**Finding the biaxial strain in the (001) plane that gives Al3CoPtRu (P4mm) a target in-plane stress**

At which biaxial strain in the (001) plane does the in-plane stress of Al3CoPtRu (P4mm) reach 8.86 GPa, within 0.90 GPa? Calculations with PET-OMat-S in UPET answer this. Each run must use one of the following settings: -3, -1.5, +1.5 and +3 %.

At −1.5 %, the first calculation gives −4.67 GPa. It is known that more stretching needs more tensile stress. As the value so far is too low, +3 % is chosen next and yields 9.18 GPa.

The tolerance is met, which completes the search after two runs. Interpolated setting for exactly 8.86 GPa: about +2.90 %.